We sought the biaxial strain in the (0001) plane at which the minimum direct gap of ScInPN (P3m1) reaches 1.75 eV, within 0.02 eV, using HSE06 calculations in VASP. Prior to these calculations, all structures were relaxed with PBE. Within this study, runs can be made at 0, +0.75, +1.5 and +2.25 % and at no other setting.

Starting from 0 %, we obtain 1.63 eV. +1.5 % was tried next, because the first run, made at the end of the range of settings, gave a value that was too low and left candidates on one side only. It gave 1.89 eV. A straight line through the last two runs reaches the target at about +0.69 %. The nearest available setting, +0.75 %, gives 1.76 eV. The result agrees with the target of 1.75 eV within the tolerance, so the search stopped here.

The runs described above are listed below in the order in which they were performed.

| strain (%) | minimum direct gap (eV) |
|---|---|
| 0 | 1.63 |
| 1.5 | 1.89 |
| 0.75 | 1.76 |